# Which of the crystals that contain titanium has the wanted effective electron mass

The task is to find, among 10 crystals that contain titanium, one with an effective electron mass of 0.671 mₑ ± 0.070 mₑ. Candidates are calculated one by one with PBEsol+U in Quantum ESPRESSO 7.5. The crystal structures used here were relaxed beforehand with PBEsol.

Earlier calculations provide the band gap of every candidate. The table shows them.

```
candidate             band gap (eV)
BaTiO3 (Amm2)                   2.5
TiC2O6 (C222)                   2.8
Sr3ZrTi2O9 (P-3m1)              2.4
KLaTi2O6 (Fm-3m)                2.0
MgTiO3 (R3m)                    2.2
TiSiO4 (F-43m)                  4.3
BaSrTi2O6 (R3m)                 2.4
Ba2TiPbO6 (P4mm)                1.0
Sr4ZrHf2TiO12 (P4/m)            2.9
Mg2TiSnO6 (R3)                  3.3
```

For crystals that contain titanium, earlier results link band gap and effective electron mass. A larger band gap usually comes with a larger effective electron mass. The next candidate is chosen on this basis. The first candidate is BaTiO3. Its effective electron mass comes out at 0.831 mₑ. This is above the target. A candidate with a smaller band gap is needed, and Sr3ZrTi2O9 (2.4 eV) is chosen. It gives 0.618 mₑ. This crystal matches the target. The search ends after two runs.